For SnPb3S4 (Cmmm) we set out to find the share of Pb replaced by Hg at which its lattice parameter c reaches 4.143 Å, within 0.010 Å, by calculation with PBEsol in the unnamed plane-wave code. Our runs are restricted to 0, 33.3, 66.7 and 100 %, which means any answer must come from among these points.

Our starting point was 66.7 %, where the calculation gave 3.983 Å. Since the value was below the target and one run alone gave no indication of direction, we tried 100 % next and obtained 3.897 Å. A linear estimate from the latest two points places the target at roughly 5 %, and the run at the nearest setting, 0 %, returned 4.146 Å. That is close enough to the target of 4.143 Å, and no further runs were needed.

The table below lists all runs described so far, in the order in which they were made.

| share replaced (%) | c (Å) |
|---|---|
| 66.7 | 3.983 |
| 100 | 3.897 |
| 0 | 4.146 |